**BeTe (NiAs type) with the pressure varied to match a required mean nearest-neighbour distance**

For BeTe (NiAs type), the question was which pressure would bring the mean nearest-neighbour distance to 2.489 Å, within 0.008 Å. Runs with PET-OMAD-S in UPET 0.3.1 were made to settle it. Only 0, 5, 10 and 20 GPa were open to calculation, so the answer had to be chosen from among these values.

The first run, at 0 GPa, gave 2.657 Å. The result so far was too high. Since pressure usually brings the atoms closer together, the next run used 10 GPa, which gave 2.560 Å. According to a straight line through the two latest points, the target lay near 17.3 GPa. A run at 20 GPa, as close to this as possible, gave 2.493 Å. This was within the tolerance of the target, and the search ended after three runs.